Search over the biaxial strain in the (11-20) plane for CdZnS2 (P3m1), target mean nearest-neighbour distance 2.4169 Å, tolerance 0.0020 Å. Method LDA, program SIESTA. Only the following settings are open for runs: 0, +1.5, +3 and +4.5 %.

First run at 0 %: 2.3718 Å. Current value: too low. Since stretching a crystal usually moves its atoms apart, the next setting is +3 %. Result: 2.3995 Å. Straight-line estimate: +4.9 %. Next run at the nearest available setting, +4.5 %. Result 2.4160 Å. The run at +4.5 % gives 2.4160 Å, which meets the target. Runs made: three runs.